The aim is to find, among 15 crystals of space group F222, a crystal whose volume per atom is 26.00 Å³ to within 0.50 Å³. Candidates were calculated one after another using r2SCAN in VASP.

The following table gives the previously known mean atomic mass for every candidate.

```json
[
  {"candidate": "VSiGe", "mean atomic mass (u)": 51},
  {"candidate": "HfSiGe", "mean atomic mass (u)": 93},
  {"candidate": "Zr3Hf3Si2O16", "mean atomic mass (u)": 47},
  {"candidate": "AlIn2Sb2As", "mean atomic mass (u)": 96},
  {"candidate": "TaVSi4", "mean atomic mass (u)": 57},
  {"candidate": "CdHgAs4", "mean atomic mass (u)": 102},
  {"candidate": "TiNbSi4", "mean atomic mass (u)": 42},
  {"candidate": "TiSiGe", "mean atomic mass (u)": 50},
  {"candidate": "Mg2ZnCd2Ni", "mean atomic mass (u)": 66},
  {"candidate": "ZrNbSi4", "mean atomic mass (u)": 49},
  {"candidate": "TiNbSi2Ge2", "mean atomic mass (u)": 57},
  {"candidate": "ZrSiGe", "mean atomic mass (u)": 64},
  {"candidate": "TiTaSi4", "mean atomic mass (u)": 57},
  {"candidate": "AlGa2Sb2As", "mean atomic mass (u)": 81},
  {"candidate": "TiVSi4", "mean atomic mass (u)": 35}
]
```

The selection is guided by earlier results for crystals of space group F222: in these, a higher mean atomic mass mostly goes with a larger volume per atom.

A first calculation on VSiGe yields 13.50 Å³.

The value lies below the target. CdHgAs4, whose mean atomic mass is higher at 102 u, is therefore calculated next and gives 25.73 Å³.

This crystal meets the target within the tolerance and is the one sought.